**Finding a target maximum lasting d-shell moment among crystals that contain nickel**

Question for this entry: which of the 12 crystals that contain nickel reaches a maximum lasting d-shell moment of 1.84 μB (within 0.07 μB)? Each candidate gets its own PBEsol+DMFT calculation in w2dynamics 1.1.5 on the bands of Quantum ESPRESSO 7.5. All geometries come from an earlier relaxation with r2SCAN. DMFT describes the paramagnet at 600 K.

Here is the maximum instantaneous d-shell moment of each candidate, as known from earlier work:

| candidate | structure | max. instantaneous moment of a d shell (μB) |
|---|---|---|
| In2Ni3Sb | P6/mmm | 1.0 |
| Ni7W | Fm-3m | 1.0 |
| NiO | P4_2/mmc | 1.9 |
| Ni3Sn2Sb | P6/mmm | 1.0 |
| CoNiPd2Si4 | Pm | 1.3 |
| Al4Ni3Cu | Cmmm | 0.9 |
| TaAl3Ni2 | P4/mmm | 0.9 |
| InNiBi | half-Heusler | 0.9 |
| Ni3PtSi8 | Pm-3m | 1.0 |
| Al2Ni | I4/mcm | 0.9 |
| HfNiN2 | I4_1/amd | 1.8 |
| NiPd2IrSi4 | Pm | 1.0 |

For crystals that contain nickel, earlier results suggest that when the maximum instantaneous d-shell moment is larger, the maximum lasting d-shell moment is mostly larger as well. That guides my next pick.

The first candidate is In2Ni3Sb, and its maximum lasting d-shell moment comes out as 0.07 μB. To bring the value up I chose NiO, whose maximum instantaneous d-shell moment of 1.9 μB is larger. Its result is 1.80 μB. That matches 1.84 μB within tolerance, so I have my crystal.